The task is to find the strain along [100] under uniaxial stress at which Ba2ZnBiAs (Ima2) has a mean nearest-neighbour distance of 2.9904 Å, within 0.0005 Å. The runs use MACE-MPA-0 in MACE 0.3.16. The set of possible settings is fixed. It consists of 0, +0.8, +1.6 and +2.4 %.

A first calculation at 0 % yields 2.9848 Å. Because stretching a crystal usually moves its atoms apart and the current value is too low, the next setting to try is +1.6 %. This yields 2.9907 Å. The result is close enough to the target 2.9904 Å. No further run is needed. Interpolation between the runs puts exactly 2.9904 Å at about +1.519 %.